### YZnIn (Imma): mean nearest-neighbour distance against strain along [010] under uniaxial stress

Question: at which strain along [010] under uniaxial stress does the mean nearest-neighbour distance of YZnIn (Imma) reach 2.9230 Å, within 0.0030 Å? We answer this with CHGNet 0.3.0 calculations in the chgnet package. Runs can be done at -3, -1.5, 0, +1.5 and +3 % and nowhere else. Any answer has to come from one of these settings.

Starting point: 0 %. This gives 2.9511 Å.

The result lies above the target. A second run at +1.5 % should show the direction. It gives 2.9363 Å.

Drawing a straight line through the last two results gives about +2.8 %. The next run is at +3 %, the nearest option. The result is 2.9238 Å.

We have our setting. +3 % yields 2.9238 Å, within range of 2.9230 Å, after three runs.